Here we look for the biaxial strain in the (001) plane at which the density of In2AsN (Pmn2_1) equals 5.821 g/cm³, within 0.010 g/cm³, based on PW91 calculations in VASP 6.6.1. Runs are available only at the following settings: 0, +1.2, +2.4 and +3.6 %.

The first run, at 0 %, gives 6.068 g/cm³. The value so far is too high. Since stretching a crystal usually lowers its density, the next setting to try is +2.4 %, and it gives 5.901 g/cm³. A straight line through the last two runs reaches the target at about +3.5 %. The nearest available setting is +3.6 %, which gives 5.814 g/cm³. That falls within the tolerance, which completes the search in three runs.

All runs from this section are collected below, in the order in which they were made.

```
strain (%)  density (g/cm³)
0                     6.068
2.4                   5.901
3.6                   5.814
```